Finding a crystal with a given mean nearest-neighbour distance among crystals that contain chlorine

The aim is to find, among 10 crystals that contain chlorine, one with a mean nearest-neighbour distance of 2.05 Å, within a tolerance of 0.02 Å. The calculations use rev-vdW-DF2 in VASP and are done one candidate at a time. The table below gives the mean atomic mass of every candidate, which is known beforehand.

| candidate | structure | mean atomic mass (u) |
|---|---|---|
| CrCoBr3Cl3 | R3 | 57.12 |
| Cr3InCl4O4 | Fmm2 | 39.72 |
| TiCl2F2 | Cmmm | 31.35 |
| NiPbCl4 | C2/m | 67.95 |
| GaTlBr2Cl2 | C2/m | 84.14 |
| GeSnCl2O2 | P4mm | 49.04 |
| GaInSbCl | P3m1 | 85.44 |
| TiMoCl4 | P2/m | 47.60 |
| SrGeCl4 | P4/nmm | 50.34 |
| BiSeCl | Pnma | 107.80 |

The choice is guided by what earlier results show for crystals that contain chlorine: where the mean atomic mass is higher, the mean nearest-neighbour distance is mostly larger as well.

The first candidate is Cr3InCl4O4, whose mean nearest-neighbour distance comes out at 2.12 Å.

Since the result exceeds the target, the next choice is TiCl2F2, whose mean atomic mass of 31.35 u is lower. It yields 2.06 Å.

This crystal meets the target of 2.05 Å, and the search stops after two runs.